# Determination of the strain along [11-20] under uniaxial stress yielding a specified band gap for MgCdS2 (R-3m)

For MgCdS2 (R-3m), the strain along [11-20] under uniaxial stress that brings the band gap to 1.367 eV within 0.007 eV was sought through calculations with PBE in FLEUR. The settings available for the runs are limited to -2.4, -1.6, -0.8 and 0 %.

At 0 %, the first calculation yielded 1.384 eV.

With the first run placed at the end of the range and its value found to be too high, the settings on one side were excluded. The calculation at −0.8 % followed and gave 1.349 eV.

The search was concluded without success. Neighbouring settings −0.8 % and 0 % give results on either side of 1.367 eV, but outside the tolerance. A linear estimate puts the target at roughly −0.39 %, while the best available result is 1.384 eV, for 0 %.